The task is to find the biaxial strain in its plane that puts the electron affinity of ZrHfSe4 (single layer) at 5.07 eV, with a tolerance of 0.01 eV. We calculate with rSCAN, using GPAW. Structure relaxation was done separately, with PBEsol. The available settings are 0, +1, +2 and +3 %. There are no runs at any other setting.

First run, at 0 %: 5.15 eV. We started at one end of the settings and landed too high. So the search continues on the only side left, with +2 %, giving 5.10 eV.

On a straight line through the last two results, the target sits at about +3.2 %. At +3 %, the nearest setting, we get 5.07 eV. That is within the tolerance, so the search stops here.

Written out in one place, the runs above in the order they were made:

| strain (%) | electron affinity (eV) |
|---|---|
| 0 | 5.15 |
| 2 | 5.10 |
| 3 | 5.07 |